Among 9 films that contain nitrogen, one with an ionisation energy of 6.08 eV is wanted. Results within 0.10 eV count as a match. The ionisation energy comes from LDA calculations in VASP 6.6.1, done for one candidate after another. Earlier calculations provide the band gap of all candidates. These values are listed below.

| candidate | crystal structure | film | band gap (eV) |
|---|---|---|---|
| Ga3AlN4(010) | Cm | 6.3 Å | 2.11 |
| Ga3As2N(11-20) | P3m1 | 5.6 Å | 0.58 |
| BN(11-20) | wurtzite | 6.4 Å | 3.46 |
| InN(10-10) | wurtzite | 9.1 Å | 0.31 |
| SrHfN2(11-20) | R-3m | 4.9 Å | 0.15 |
| ZnSiN2(11-20) | R3m | 6.1 Å | 1.47 |
| LuScAlN3(010) | Imm2 | 4.5 Å | 0.88 |
| Y2ScInN4(11-20) | R-3m | 8.3 Å | 0.61 |
| Ga5AsP2N2(11-20) | R3m | 5.4 Å | 0.67 |

Earlier results for films that contain nitrogen show a trend. Those with a larger band gap mostly have a higher ionisation energy. We use this to guide the choice. The first candidate is BN(11-20). Its ionisation energy comes out as 6.71 eV. This result is too high. So the next candidate should have a smaller band gap. I chose Ga3AlN4(010), with a band gap of 2.11 eV. It gives 6.11 eV. This crystal meets the target. No further candidates need to be checked.